The Young's modulus as a search criterion across crystals of space group P2/m that contain nitrogen

The goal is a Young's modulus of 87.64 GPa, within 6.00 GPa. We test 12 crystals of space group P2/m that contain nitrogen one by one, using PET-MAD-S 1.6 in UPET.

Known values of volume per atom from earlier calculations:

| candidate | volume per atom (Å³) |
|---|---|
| Ti6CN5 | 9.7 |
| TaMo3N4 | 10.2 |
| Ti8CN3 | 12.5 |
| TiMo3N4 | 10.0 |
| NbMo3N4 | 10.2 |
| ZrHf5N6 | 11.7 |
| YAl2InN4 | 10.8 |
| V6CN5 | 8.7 |
| La4H3N3 | 17.2 |
| Sc5GaN6 | 11.0 |
| Hf3Nb3CN5 | 11.4 |
| VMo3N4 | 9.7 |

For crystals of space group P2/m that contain nitrogen, volume per atom and Young's modulus mostly move in opposite directions in earlier results. A larger volume per atom therefore suggests a lower Young's modulus. For Ti6CN5, the first candidate, the Young's modulus is 394.61 GPa. Since the value is too high, we try La4H3N3. Its volume per atom of 17.2 Å³ is larger. The result is 84.12 GPa. The result is close enough to 87.64 GPa, so this is the crystal looked for.